This entry documents a search among 11 crystals that contain molybdenum for a formation energy of -0.4881 eV/atom (tolerance 0.0300 eV/atom), evaluating candidates individually with revPBE in SIESTA. The mean atomic mass, known for all candidates, is given in the table below.

| candidate | mean atomic mass (u) |
|---|---|
| ZrMoO5 (Pm) | 38 |
| Al2Mo (I4/mmm) | 50 |
| Ta3Mo2C5 (Immm) | 79 |
| MoN (wurtzite) | 55 |
| AlMoN2 (P-3m1) | 38 |
| RuMoN2 (P-3m1) | 56 |
| NbMo2 (CdI2 type) | 95 |
| W3Mo2 (I4/mmm) | 149 |
| FeNiMo4B4 (C2/m) | 54 |
| NbVMo2 (P2/m) | 84 |
| ScVMo2 (P2/m) | 72 |

Earlier results for crystals that contain molybdenum show that those with a higher mean atomic mass mostly have a higher formation energy. This guides the choice of the next candidate.

Calculated first, MoN has a formation energy of -0.2173 eV/atom. The value is above the target. Next comes a crystal with a lower mean atomic mass: ZrMoO5, at 38 u. Its result is -2.4547 eV/atom. On a straight line through the last two points, the target corresponds to a mean atomic mass of approximately 53 u. The nearest remaining crystal, FeNiMo4B4 (54 u), gives -0.4750 eV/atom. This value lies within the tolerance, which identifies the crystal sought. The search stops after three runs.